Goal: find the pressure at which the lattice parameter c of HgSn2Pb2Te5 (P4mm) reaches 15.6560 Å, within 0.0100 Å. Calculated with PBEsol in GPAW 26.7.0. We can compute at 0, 1, 2 and 4 GPa and at no other settings.

Started at 0 GPa. Result: 15.8292 Å. So far the value is too high. We know that pressure usually shortens the lattice parameters. That points to 1 GPa, which gives 15.7368 Å.

From a straight line through the last two results: about 1.9 GPa. Nearest setting, 2 GPa, gives 15.6586 Å. Close enough to 15.6560 Å. Search done after three runs.

Table of runs, in order:

\begin{tabular}{lr}
\hline
pressure (GPa) & c (Å) \\
\hline
0 & 15.8292 \\
1 & 15.7368 \\
2 & 15.6586 \\
\hline
\end{tabular}